Searching crystals that contain lanthanum for a target minimum direct gap

This search looks among 11 crystals that contain lanthanum for one whose minimum direct gap equals 2.24 eV, within 0.09 eV. Candidates are calculated one after the other with HSE03 in the unnamed code. The calculations start from structures that were relaxed earlier with PBE.

Each candidate's mean atomic mass is already known. The table below lists these values.

```
candidate	mean atomic mass (u)
BaLiLaTeO6 (F-43m)	51
LaAgO2 (I4_1/amd)	70
LaSc2AlO6 (R3)	35
LaTi2CuO6 (P4/mmm)	39
LiLaTi2O6 (P4/mmm)	34
NaSr2LaTi4O12 (P-42m)	36
LaTi2AgO6 (P4/mmm)	44
LaInCu2O4 (C2/m)	56
NaLaTi2O6 (P4/mmm)	35
La4S3N2 (Pnnm)	76
LaTi2AuO6 (P4/mmm)	53
```

Previous results for crystals that contain lanthanum point to a common trend, in which candidates with a higher mean atomic mass mostly have a smaller minimum direct gap. This trend is used to pick the next candidate.

The first calculation is for LaTi2AuO6. Its minimum direct gap comes out as 2.92 eV.

The last result exceeds the target, so LaInCu2O4 is calculated next, with a higher mean atomic mass of 56 u. It gives 2.18 eV.

With this result inside the tolerance, the crystal is identified, and the workflow stops after two runs.